Calculations with r2SCAN in VASP 6.6.1 were run to find the pressure that brings the change in volume per atom of ZrO2 (P4_2/nmc) to −8.18 %, within 0.30 %. Only the following settings are available for the runs: 5, 10, 15 and 20 GPa.

The first run, at 5 GPa, gives −2.51 %. Because the opening run already used the outermost setting and came out too high, the search could move in one direction only. The next run used 10 GPa, with the result −4.66 %. The last two runs, joined by a straight line, point to about 18.2 GPa. Taking the nearest setting, 20 GPa, gives −8.26 %. The target is reached at 20 GPa, with −8.26 %.